Target for Pd (fcc): a lattice parameter a of 3.942 Å, within 0.006 Å. I vary the share of Pd replaced by Rh and calculate each setting with PBE in VASP. The settings available to me are 0, 25, 50 and 100 %, and no others.

Run 1, at 50 %, gives 3.885 Å.

This falls short of the target. I do not yet know the direction, so the second run is at 0 %. Result: 3.940 Å.

Close enough to 3.942 Å. I stop the search after two runs.